### Finding the thickness of a film with (110) faces that gives InP (zinc blende) the wanted minimum direct gap

I want to know at which thickness of a film with (110) faces the minimum direct gap of InP (zinc blende) comes to 1.94 eV, within 0.07 eV. To find out, I run GLLB-SC calculations in GPAW 26.7.0. For the structures themselves I relied on a prior relaxation with PBE. For this question, I am limited to 4.2, 8.4, 12.6 and 16.9 Å.

My first run is at 16.9 Å. The result is 1.78 eV. At the extreme setting I started from, the result was too low. With just one direction left open, 8.4 Å is next, and it gives 2.27 eV. Somewhere between 8.4 Å and 16.9 Å the target must be reached, so I run 12.6 Å next. The result is 1.96 eV. With this I have reached 1.94 eV within the tolerance, after three runs in all.